# Determination of the share of In replaced by Sc at which In2O3 (C2/m) attains a target formation energy

To locate the share of In replaced by Sc giving a formation energy of -3.3478 eV/atom (within 0.0700 eV/atom) for In2O3 (C2/m), a series of SevenNet-0 calculations was run in SevenNet. The grid of settings comprised 0, 33.3, 66.7, 83.3 and 100 % only.

Starting at 33.3 %, we obtained -2.1733 eV/atom. As the first result lay above the target and its dependence on the setting was not yet known, the next run was made at 0 %. This gave -1.5276 eV/atom. A linear estimate from the last two runs placed the target near 94 %, so the next run was made at 100 %, the closest available setting. It gave -3.5237 eV/atom. The target lay between the results at 33.3 % and 100 %, so the next run was made at 83.3 %, between them. It gave -3.1795 eV/atom. No available setting reproduced the target of -3.3478 eV/atom within the tolerance. It lay between the results for the neighbouring settings 83.3 % and 100 %. The better of these was 83.3 %, with -3.1795 eV/atom, and a straight line through both results crossed the target at approximately 91 %.

The following table summarizes every run carried out for this section, in chronological order.

```
share replaced (%)  formation energy (eV/atom)
33.3                                   -2.1733
0                                      -1.5276
100                                    -3.5237
83.3                                   -3.1795
```